# Tuning the mean nearest-neighbour distance of Ti2NbMo3 (Cmmm) by biaxial strain in the (001) plane

The aim is to determine at which biaxial strain in the (001) plane the mean nearest-neighbour distance of Ti2NbMo3 (Cmmm) reaches 2.6454 Å, within 0.0020 Å. This is addressed with calculations at the PBEsol level in VASP 6.6.1. Calculations are available only at -2.4, -1.2, 0, +1.2 and +2.4 %.

At 0 %, the starting point, the calculation gives 2.6692 Å. The value is too high, and one run alone does not indicate the direction of change. A second run at -1.2 % is therefore made, giving 2.6812 Å. On a linear estimate from the last two points, the target would be met at about +2.4 %. A run at +2.4 %, the nearest setting available, gives 2.6464 Å. This satisfies the tolerance. The search therefore ends, having required three runs in total.